**Finding the strain along [001] under uniaxial stress at which Ba2HfTiO6 (Amm2) reaches a target minimum direct gap**

The question addressed here is the strain along [001] under uniaxial stress needed for the minimum direct gap of Ba2HfTiO6 (Amm2) to reach 3.182 eV within 0.009 eV. It is answered by PW91 calculations run in SIESTA 5.4.2. Calculations are available only at -2.4, -1.2, 0, +1.2 and +2.4 %.

At 0 %, the starting point, the value is 3.116 eV. Since the result is too low and its dependence on the setting is not yet known, a second run follows at −2.4 %. It yields 2.940 eV. From a linear estimate through the last two points, the target lies at about +0.9 %. The next run therefore uses +1.2 % and gives 3.180 eV. The value falls within the tolerance, which ends the search after three runs.

The table that follows gives each run from the preceding description in chronological order.

| strain (%) | minimum direct gap (eV) |
|---|---|
| 0 | 3.116 |
| −2.4 | 2.940 |
| 1.2 | 3.180 |